A search over biaxial strain in the (11-20) plane for a given mean nearest-neighbour distance in Nb5VN6 (P-6m2)

We want to find the biaxial strain in the (11-20) plane at which Nb5VN6 (P-6m2) has a mean nearest-neighbour distance of 2.196 Å, within 0.002 Å. The runs are done with PBE, using VASP. It is worth stating the constraint explicitly: the only settings available for runs are -2, -1, 0, +1 and +2 %.

The first calculation is done at 0 %. It gives 2.183 Å.

The value so far is too low. Since stretching a crystal usually moves its atoms apart, the next setting should lie on the side this indicates, and so we take +2 %, which gives 2.196 Å.

With this the target of 2.196 Å is reached within the tolerance, and the search ends after two runs.